We want a volume per atom of 19.70 Å³ for SiO2 (Imma), within 0.02 Å³. The setting to change is the biaxial strain in the (100) plane. All runs are Tersoff calculations in LAMMPS. We can only run the calculation at -0.8, 0, +0.8 and +1.6 %. No other settings are available.

The first run, at +1.6 %, gives 20.02 Å³. From physics we know that stretching a crystal usually gives it more volume. The current value is too high, so we move to 0 %. The result is 19.71 Å³. This meets the target. The search is over after two runs.